**Worked example: choosing among films with (110) faces that contain copper by maximum atomic spin moment**

Which of 11 films with (110) faces that contain copper has a maximum atomic spin moment of 2.84 μB, to within 0.10 μB? We calculate the maximum atomic spin moment for one candidate at a time, using PBE in GPAW.

We start from what earlier calculations have already established, namely the density of states near the Fermi level of each candidate, given in the table that follows.

```
candidate          crystal structure                     film  DOS within 0.2 eV of the Fermi level (states/eV per atom)
Mn3Cu2Pt5Sb5(110)                  –  11 Å, Cu at the surface                                                        0.4
Al2CoCu(110)                  P4/mmm                   10.2 Å                                                        0.4
Fe2CoCu(110)                    Pmmm                    8.3 Å                                                        1.0
MnAlInCu(110)                   P4mm                    6.3 Å                                                        0.6
FeCu3(110)                    P4/mmm                    5.4 Å                                                        0.8
NiCuRu(110)                     I4mm                    7.3 Å                                                        1.3
NiCu(110)                  CsCl type                    8.0 Å                                                        1.4
CoCu3(110)                     Fm-3m                    8.1 Å                                                        1.1
MnZn2Cu(110)                  P4/mmm                    7.7 Å                                                        0.6
MgTiCu2(110)                  P4/mmm                    4.4 Å                                                        0.8
ZrTiCu2(110)                  P4/mmm                    4.4 Å                                                        1.5
```

Earlier results for films with (110) faces that contain copper show that density of states near the Fermi level and maximum atomic spin moment mostly move in opposite directions, so that a higher density of states near the Fermi level tends to go with a smaller value of maximum atomic spin moment. We use this to guide the choice among the candidates. The search opens with NiCu(110), whose maximum atomic spin moment is 0.38 μB. This is too low, so we turn to a crystal with a lower density of states near the Fermi level: FeCu3(110), whose density of states near the Fermi level is 0.8 states/eV per atom. It gives 2.88 μB. The result meets the condition, so this is the crystal sought, found after two runs.